Picking from crystals of three elements by bulk modulus

Candidates are 11 crystals of three elements. Want bulk modulus at 115 GPa, within 6 GPa. PBEsol in the unnamed code, one at a time.

Each candidate already has a calculated shortest interatomic distance. The values are below.

| candidate | shortest distance (Å) |
|---|---|
| Ti2GeC (P6_3/mmc) | 2.104 |
| Rb2SnBr6 (Fm-3m) | 2.616 |
| Ti3InN (Pm-3m) | 2.075 |
| YOF (P4/nmm) | 2.224 |
| ZrSnTe (P4/nmm) | 2.860 |
| SrZrO3 (P4mm) | 2.004 |
| LaOF (P4/nmm) | 2.375 |
| CsSnI3 (cubic perovskite) | 3.065 |
| ScOF (P4/nmm) | 2.077 |
| LaNbO4 (I4_1/a) | 1.866 |
| LaWN3 (P4mm) | 1.830 |

We pick using a trend seen before in crystals of three elements. Those with a larger shortest interatomic distance mostly have a lower bulk modulus. The trend is not assumed beyond crystals of three elements.

First candidate: LaWN3. Bulk modulus: 142 GPa. Too high. Next comes SrZrO3, whose shortest interatomic distance is larger at 2.004 Å. Its result is 144 GPa. SrZrO3 moved away from the target, against the rule of thumb. So shortest interatomic distance is not all that counts. Search continues. Over target, so larger shortest interatomic distance next. Candidate YOF, shortest interatomic distance 2.224 Å. Result: 135 GPa. From the last two results, a straight line points to a shortest interatomic distance of about 2.713 Å. Ran Rb2SnBr6 (2.616 Å): 13 GPa. Linear estimate: shortest interatomic distance near 2.288 Å. Nearest remaining candidate is LaOF, at 2.375 Å. Got 116 GPa. That matches the target of 115 GPa. This is the crystal we looked for.